We want to find, among 10 crystals that contain silver, a crystal with a bulk modulus of 69.72 GPa, allowing 6.00 GPa either way. The bulk modulus is calculated one candidate after another with PBEsol in the unnamed plane-wave code. The table below lists, for each candidate, the formation energy obtained in earlier calculations.

| candidate | formation energy (eV/atom) |
|---|---|
| Ba2Ag2O3 (C2/m) | -1.54 |
| LiTa2AgTe6 (C2/m) | -0.36 |
| MgAg2SnSe4 (I-42m) | -0.44 |
| Ag2AuSn (P-6m2) | 0.05 |
| Ca3Ag3AsP2 (P3) | -0.81 |
| Cu2AgSn3 (R-3c) | -0.02 |
| AgRu3 (P4/mmm) | 0.36 |
| Cu2AgPSe4 (I-42m) | -0.12 |
| AgMo (Cmmm) | 0.47 |
| Ag2Pd7 (P-31m) | -0.01 |

To guide the choice, we use what earlier results for crystals that contain silver show, namely that a higher formation energy usually comes with a higher bulk modulus.

The search opens with AgRu3, whose bulk modulus is 248.32 GPa.

Since the result is too high, we choose Ca3Ag3AsP2, whose formation energy of -0.81 eV/atom is lower. The calculation gives 75.44 GPa.

With this result the search ends, since the crystal matches the target of 69.72 GPa.